At which biaxial strain in the (11-20) plane does the band gap of WO3 (P6/mmm) reach 1.09 eV, within 0.01 eV? Calculations with LAK in VASP 6.6.1 answer this. These calculations use structures that had already been relaxed with HSE06. Only the settings -1, 0, +1 and +2 % are available for the runs, so the answer has to be one of these.

Starting at 0 %, we obtain 1.20 eV. This is too high, and a single run does not show which way to go, so a second run is made at +1 %. It gives 1.14 eV. From a straight line through the two latest points, the target should be near +1.8 %. At +2 %, the nearest possible setting, we get 1.09 eV. The result at +2 %, 1.09 eV, lies close enough to 1.09 eV. The search ends here.